## Finding the pressure at which SiC (wurtzite) reaches the wanted mean nearest-neighbour distance

You want to know what pressure brings the mean nearest-neighbour distance of SiC (wurtzite) to 1.8966 Å, give or take 0.0008 Å. I find out with PBE in SIESTA. I can run the calculations at 0, 1.5, 3 and 6 GPa and at no other settings.

My first run is at 0 GPa. It gives 1.9006 Å. At this point the result is too high, and pressure usually brings the atoms closer together. That points to 3 GPa, and the run there gives 1.8921 Å.

A straight line through the last two results points to about 1.4 GPa. I run 1.5 GPa, the closest setting available, and it gives 1.8964 Å. This lies within the tolerance, so I stop the search.